This workflow searches for the pressure that brings the band gap of TiMnO3 (R3c) to 1.035 eV (tolerance 0.006 eV). Each run is a BLYP calculation in SIESTA. The crystal structures were relaxed beforehand with r2SCAN. The permitted settings are fixed at 0, 2, 4 and 8 GPa, and no other values can be requested.

The search begins with a run at 0 GPa. The result is 1.157 eV. The first run used a setting at the end of the available range, and its result was too high. Only settings on one side therefore remain, and the next to try is 4 GPa, which gives 1.091 eV. A linear estimate from the last two results puts the target at roughly 7.4 GPa, so the next run is at 8 GPa. It gives 1.033 eV. This meets the target of 1.035 eV within the tolerance, which concludes the search.